### Dependence of the lattice parameter c of VN (NiAs type) on share of N replaced by S

A series of PBEsol calculations with VASP was used to identify the share of N replaced by S at which the lattice parameter c of VN (NiAs type) comes to 5.526 Å, within 0.010 Å. Calculations are available only at the following settings: 0, 5.56, 12.5 and 25 %.

We began at 0 %, which yields 5.264 Å.

A value below the target at the limiting setting restricted the search to the settings on the opposite side. Accordingly, 5.56 % was chosen for the second run, and it gave 5.310 Å.

The straight line through the last two points meets the target at roughly 31.7 %. We therefore ran 25 %, the nearest available setting, and obtained 5.531 Å.

This lies within the tolerance of the target value, and the search therefore stops here.